The question addressed here is which biaxial strain in the (001) plane gives ZnHgPI (Pmm2) a strain normal to the plane of −1.1 %, with a tolerance of 0.2 %. The answer is obtained from PET-OMAD-S calculations in UPET. Calculations are available only at the following settings: -2, -1, +1 and +2 %.

An initial calculation at +2 % yields −2.3 %. At this stage the result is too low. It is known that a crystal that is stretched in a plane usually gets thinner across it. The search therefore moves to −1 %, where the calculated value is 1.1 %. A linear estimate based on the last two results places the target near +0.9 %. The run is made at the closest available setting, +1 %, and yields −1.1 %. The result matches the target within the tolerance, and the workflow stops after three runs.